Target: a band gap of 3.974 eV, within 0.300 eV. Candidates: 13 crystals of space group Fm-3m that contain fluorine. Method: GLLB-SC in GPAW, one candidate per run. The structures come from an earlier relaxation with r2SCAN.

The known mean atomic masses of the candidates are as follows.

<table>
<tr><th>candidate</th><th>mean atomic mass (u)</th></tr>
<tr><td>BiF3</td><td>66.5</td></tr>
<tr><td>K2HfF6</td><td>41.2</td></tr>
<tr><td>SbF3</td><td>44.7</td></tr>
<tr><td>CaSnF6</td><td>34.1</td></tr>
<tr><td>K2PbF6</td><td>44.4</td></tr>
<tr><td>AsF3</td><td>33.0</td></tr>
<tr><td>NaSbF6</td><td>32.3</td></tr>
<tr><td>Li3InF6</td><td>25.0</td></tr>
<tr><td>Rb2KScF6</td><td>36.9</td></tr>
<tr><td>Rb2KAsF6</td><td>39.9</td></tr>
<tr><td>CaSiF6</td><td>22.8</td></tr>
<tr><td>CaPbF6</td><td>45.2</td></tr>
<tr><td>CsTlF3</td><td>78.9</td></tr>
</table>

Among crystals of space group Fm-3m that contain fluorine, those with a higher mean atomic mass mostly have a smaller band gap, according to earlier results. The search uses this trend. A first calculation, for CaSiF6, gives 13.883 eV. Too high, so a crystal with a higher mean atomic mass is tried: BiF3, at 66.5 u, which gives 7.884 eV. Since the value is too high, we try CsTlF3. Its mean atomic mass of 78.9 u is higher. The result is 3.481 eV. We report a negative result. Based on the data and the selection rule, the sought crystal should have a mean atomic mass from 66.5 u to 78.9 u. The remaining candidates all lie outside this interval. CsTlF3 came closest, with 3.481 eV.